For WMoO6 (Cmm2), the pressure giving a minimum direct gap of 1.092 eV, with a tolerance of 0.006 eV, was searched for. The calculations were carried out at the PBE level using Quantum ESPRESSO. Calculations can be performed only at the following settings: 0, 3, 6 and 9 GPa.

The first run, at 0 GPa, gave 1.177 eV. A value above the target was obtained in the first run, which used a setting at one end of the range. The search is therefore continued on the one remaining side, with 3 GPa. The result is 1.132 eV. Drawing a straight line through the last two points yields about 5.7 GPa for the target. The next run was therefore performed at 6 GPa, giving 1.094 eV. The target of 1.092 eV is thus met within the tolerance, and the search is ended after three runs.